## Which of the crystals of space group Pm has the wanted effective hole mass

Goal: find among 15 crystals of space group Pm one with an effective hole mass of 2.748 mₑ within 0.100 mₑ. Candidates are calculated one after another using PBE in CP2K 2026.2. Table of band gaps, one per candidate, from earlier calculations:

\begin{tabular}{lr}
\hline
candidate & band gap (eV) \\
\hline
Al2In4AsP5 & 0.77 \\
ZnAl2SnN4 & 0.84 \\
Mg3Zn4CdTe8 & 1.21 \\
ZnAl2GeN4 & 1.41 \\
SrZrTiPbO6 & 2.72 \\
ZnAl2SiN4 & 2.40 \\
In2SiGeO7 & 1.58 \\
SiGe2SnO8 & 1.06 \\
Li2Al2Se3S & 1.00 \\
Si11Ge5 & 0.46 \\
ZrHfGe2O8 & 3.69 \\
Sc2BiSbTe4Se2 & 0.41 \\
MoSnO5 & 0.79 \\
Cd4SeS3 & 0.83 \\
K2Y2S3O & 2.36 \\
\hline
\end{tabular}

For crystals of space group Pm, earlier results link band gap and effective hole mass. A larger band gap mostly means a larger effective hole mass. The next candidate is chosen on that basis.

First: ZnAl2SnN4. Result: 0.520 mₑ. That is too low. Next comes a crystal with a larger band gap: ZnAl2SiN4, at 2.40 eV. It gives 0.952 mₑ. The value is too low, so the search moves to a larger band gap. ZrHfGe2O8 has 3.69 eV, and its result is 2.812 mₑ. The target was 2.748 mₑ. This crystal meets it. No further candidates are needed.